The aim is to find the biaxial strain in the (100) plane at which TaNbV2O10 (Pm) has a density of 4.850 g/cm³, within 0.010 g/cm³. The density is calculated with PBEsol in the unnamed code. The settings at which a run can be performed are -2.4, -1.2, 0, +1.2 and +2.4 %, and no intermediate values are available.

A first calculation at 0 % gives 4.919 g/cm³. So far the result is too high. It is known that stretching a crystal usually lowers its density. The next setting is therefore +2.4 %, and it yields 4.810 g/cm³. The last two runs define a straight line that meets the target at about +1.5 %. At +1.2 %, the nearest setting available, the result is 4.855 g/cm³. The result matches 4.850 g/cm³ within the tolerance. The search ends here.